### Target mean nearest-neighbour distance of Ti2Ta2NbC5 (R3m): search over the pressure

The pressure is varied until the mean nearest-neighbour distance of Ti2Ta2NbC5 (R3m) lies within 0.001 Å of 2.200 Å. The mean nearest-neighbour distance is obtained with r2SCAN in VASP. Only the settings 0, 1.5, 3 and 4.5 GPa are available for calculation.

The search starts at 3 GPa, which gives 2.196 Å.

The search has so far given a value that is too low. We used the fact that pressure usually brings the atoms closer together to choose the next setting. That setting is 1.5 GPa. The result is 2.200 Å. With 2.200 Å, the run at 1.5 GPa meets the target of 2.200 Å. The search used two runs.